We searched 16 crystals that contain scandium for one with a density of 4.710 g/cm³, to within 0.090 g/cm³. Candidates were calculated one after the other with PBEsol in VASP 6.6.1.

Before the search, the mean atomic mass of each candidate was already available. It is listed below.

| candidate | mean atomic mass (u) |
|---|---|
| Cs2ScInH6 (Fm-3m) | 43.2 |
| Y6Sc4GaInN12 (C2/m) | 44.4 |
| ScAl2GaS6 (R3) | 36.1 |
| YScTa2O8 (C2) | 52.0 |
| YSc2Al2N5 (Immm) | 30.3 |
| ScAlIn2N4 (I-4) | 44.7 |
| ScMn4Al8 (I4/mmm) | 37.0 |
| Sc2MnAlC (P4/mmm) | 36.8 |
| Sc2AlInO6 (P-6m2) | 32.8 |
| YScIn2N4 (P3m1) | 52.4 |
| ScAl2GaN4 (P2/m) | 28.1 |
| ScAlIn2N4 (Pm) | 44.7 |
| Sc6InBiN8 (C2/m) | 44.1 |
| ScInSe3 (P6_3/mmc) | 79.3 |
| Sc2TiAlO6 (P4/mmm) | 26.1 |
| YSc3GaN5 (R3m) | 36.4 |

Earlier results for crystals that contain scandium show that those with a higher mean atomic mass mostly have a higher density. We use this to guide the choice of candidates. We started with YSc2Al2N5, which gives 4.611 g/cm³. Too low a value calls for a higher mean atomic mass. The next candidate is Sc2AlInO6, at 32.8 u, and it gives 4.663 g/cm³. This crystal therefore meets the requirement, and no further candidates need to be calculated.